We search 9 crystals that contain magnesium for a refractive index of 1.92. The tolerance is 0.03. Candidates are calculated one after the other with PBEsol in VASP.

For each candidate, the band gap is known from earlier calculations. The values are as follows.

<table>
<tr><th>candidate</th><th>structure</th><th>band gap (eV)</th></tr>
<tr><td>MgZnSe2</td><td>P6_3mc</td><td>1.6</td></tr>
<tr><td>Mg6TeSO12</td><td>R-3</td><td>2.8</td></tr>
<tr><td>MgGeO3</td><td>R-3c</td><td>2.5</td></tr>
<tr><td>Mg3Be2CdTe6</td><td>Cm</td><td>2.1</td></tr>
<tr><td>MgZn2Te3</td><td>I-4m2</td><td>1.4</td></tr>
<tr><td>MgZn2Cd3S6</td><td>P3m1</td><td>1.4</td></tr>
<tr><td>SrMgTi2O6</td><td>P4mm</td><td>2.2</td></tr>
<tr><td>MgZnSeS</td><td>Cc</td><td>2.2</td></tr>
<tr><td>Mg3PbSe2S2</td><td>Cmmm</td><td>1.1</td></tr>
</table>

Earlier results for crystals that contain magnesium show that a larger band gap mostly goes with a lower refractive index. This guides the choice.

The search begins with MgZnSe2, which gives 2.45. This is too high, so a crystal with a larger band gap is next: SrMgTi2O6, with 2.2 eV. It gives 2.24. Since the value is too high, we try Mg6TeSO12. Its band gap of 2.8 eV is larger. The result is 1.81. A straight line through the last two results puts the target at a band gap of about 2.6 eV. Of the remaining candidates, MgGeO3 comes nearest, at 2.5 eV. It gives 1.97. The search found no matching crystal. Judging by the results and the guiding rule, the wanted band gap lies between 2.5 eV and 2.8 eV. The untried candidates all fall outside these limits. Of the computed crystals, MgGeO3 came nearest, at 1.97.